## On the biaxial strain in its plane needed for a given density of states near the Fermi level in Ti2Te3S (single layer)

Which biaxial strain in its plane gives Ti2Te3S (single layer) a density of states near the Fermi level of 0.555 states/eV per atom, within 0.008 states/eV per atom, is determined here by calculations with WC in GPAW. Runs could be performed at -3, -1.5, 0 and +1.5 % and at no other settings.

Starting at 0 %, the value obtained is 0.622 states/eV per atom. This is too high, and one run does not show which way to go, so a second run is made at +1.5 %. It gives 0.559 states/eV per atom. That result is within the tolerance, and no further runs were needed.